**Finding the biaxial strain in the (100) plane at which Bi4AsTe4Cl (C2/m) reaches a target mean nearest-neighbour distance**

In this protocol the biaxial strain in the (100) plane is varied until the mean nearest-neighbour distance of Bi4AsTe4Cl (C2/m), calculated with PET-MAD-S 1.6+D3(BJ) in UPET 0.3.1, matches 3.0016 Å within 0.0010 Å. Within the present set of calculations, the setting can take only the values -3, -2, -1 and 0 %, and values in between are not accessible.

Starting at 0 %, we obtain 3.0220 Å.

As the current result is too high and stretching a crystal usually moves its atoms apart, the search continues on the side this indicates, with -1 %. That run gives 3.0121 Å.

A linear estimate based on the two latest runs puts the target near -2.1 %. Running at -2 %, the nearest available setting, we obtain 3.0019 Å.

With this value inside the tolerance, the search is complete after three runs.